Calculations with rev-vdW-DF2 in VASP 6.6.1 are used to determine the pressure at which the lattice parameter a of ZrVSe2S2 (P-3m1) equals 3.5097 Å, within 0.0030 Å. Calculations are available only at the following settings: 0, 1, 2 and 3 GPa.

The search starts at 0 GPa, with a result of 3.5283 Å. It is known that pressure usually shortens the lattice parameters. As the value was too high, the search moved to 1 GPa, and the result was 3.5084 Å. The run at 1 GPa gives 3.5084 Å, which meets the target of 3.5097 Å. The search took two runs. By interpolation between the runs, the value 3.5097 Å corresponds to about 0.93 GPa.